Using VASP 6.6.1 with PBE+D3(BJ), the substitution energy was computed candidate by candidate to find which of 9 chlorine-doped crystals that contain sulfur comes to 0.620 eV within 0.050 eV.

For reference, the table below lists the distance to the site's neighbours of all candidates, taken from earlier calculations.

```
candidate  crystal structure                      defect  mean distance to neighbours (Å)
PtSnSe2S2               P3m1  Cl-doped, cell of 24 atoms                            2.769
Ga4Te2SeS               P3m1  Cl-doped, cell of 32 atoms                            2.687
PtSeS                   P3m1  Cl-doped, cell of 27 atoms                            2.587
ZrMoS4                 P-6m2  Cl-doped, cell of 24 atoms                            2.617
TiSnTe2S2               P3m1  Cl-doped, cell of 24 atoms                            2.810
WMoSe2S2                P3m1  Cl-doped, cell of 24 atoms                            2.510
HfTeS                  P-6m2  Cl-doped, cell of 24 atoms                            2.752
Pt3Se5S                 P3m1  Cl-doped, cell of 36 atoms                            2.589
Ga3InS4                 P3m1  Cl-doped, cell of 32 atoms                            2.741
```

In earlier results for chlorine-doped crystals that contain sulfur, a larger distance to the site's neighbours usually came with a lower substitution energy. Candidates were selected with this in mind.

The search opens with Cl-doped PtSnSe2S2, whose substitution energy comes out at -0.233 eV. Since the value is below the target, the next choice is Cl-doped ZrMoS4, whose distance to the site's neighbours is smaller at 2.617 Å. The result is -0.795 eV. Contrary to the rule of thumb, the value for Cl-doped ZrMoS4 lies further from the target, which indicates that the distance to the site's neighbours alone does not decide the outcome. Since the value is below the target, the next choice is Cl-doped WMoSe2S2, whose distance to the site's neighbours is smaller at 2.510 Å. The result is 0.781 eV. The value lies above the target. The search therefore moves to Cl-doped PtSeS, whose distance to the site's neighbours of 2.587 Å is larger, and obtains 0.591 eV. With 0.591 eV, Cl-doped PtSeS meets the target after four runs.